## Selecting one of the crystals that contain cadmium by its minimum direct gap

Which of 9 crystals that contain cadmium has a minimum direct gap of 1.6 eV, within 0.1 eV? Candidates are calculated one at a time with optB88-vdW in Quantum ESPRESSO. All crystal structures had previously been relaxed using PBE. The table gives the known mean atomic mass for every candidate.

| candidate | structure | mean atomic mass (u) |
|---|---|---|
| ZnCdSe2 | P-4m2 | 84 |
| Mg4CdTe5 | R3m | 85 |
| Mg4CdSe5 | R3m | 60 |
| Cd3Se2S | P3m1 | 88 |
| Cd2SeS | R3m | 84 |
| ZnCdTe2 | P-4m2 | 108 |
| ZnCdSeS | P3m1 | 72 |
| CdZnS2 | P-4m2 | 60 |
| Mg4CdS5 | R3m | 37 |

The choice of candidates is guided by earlier results for crystals that contain cadmium. In these, the minimum direct gap is mostly smaller when the mean atomic mass is higher.

1. The search starts with Cd3Se2S, which gives 0.4 eV.
2. The result is below the target. A lower mean atomic mass is chosen next: Mg4CdSe5, with 60 u, which gives 1.6 eV.

This crystal meets the target within the tolerance. The search is complete.